**Locating a crystal with a given ionisation energy among films with (100) faces**

Among 14 films with (100) faces, which one has an ionisation energy of 4.45 eV, to within 0.10 eV? Each candidate is calculated in turn with r2SCAN, using VASP 6.6.1. Structural relaxation was done beforehand, with PBE. From previous calculations we already know the band gap of each candidate. These values are collected in the following table.

```
candidate         crystal structure    film  band gap (eV)
CdBiS2Br(100)                  C2/m  13.2 Å           1.01
Al2SeS(100)                  Pmn2_1  11.2 Å           1.48
MgPbO2(100)                  P4/nmm   9.6 Å           1.80
YCrO3(100)                     Pnma  11.2 Å           1.34
Al4GaP5(100)                  I-4m2   3.9 Å           2.53
Sn2SeS(100)                  Pmn2_1   8.2 Å           1.18
ScAlO3(100)                    C2/m  12.5 Å           4.74
Si2GeSnC2(100)                I-4m2   3.5 Å           0.28
Mg5CdO6(100)                   C2/m   4.6 Å           0.31
Sc2Al3GaN6(100)                C2/m  13.6 Å           1.12
BaFe2P2O8(100)                  P-1  12.1 Å           0.35
In5AsP4(100)                  I-4m2   4.2 Å           2.01
Cd3Hg2Te4Se(100)              I-4m2   7.0 Å           1.26
ZrGeO4(100)                    Cmmm  13.2 Å           1.54
```

For films with (100) faces, previous calculations suggest that the band gap and the ionisation energy tend to rise together. We choose the next candidate on that basis.

First, ZrGeO4(100) is calculated, giving an ionisation energy of 8.11 eV. The result is above the target, so we move to a crystal with a smaller band gap. We choose Si2GeSnC2(100) (0.28 eV), which gives 3.93 eV. A straight line through the last two results puts the target at a band gap of about 0.44 eV. Of the remaining candidates, BaFe2P2O8(100) comes nearest (0.35 eV), and it gives 4.44 eV. As this falls within the tolerance, the search ends with this crystal, after three runs in total.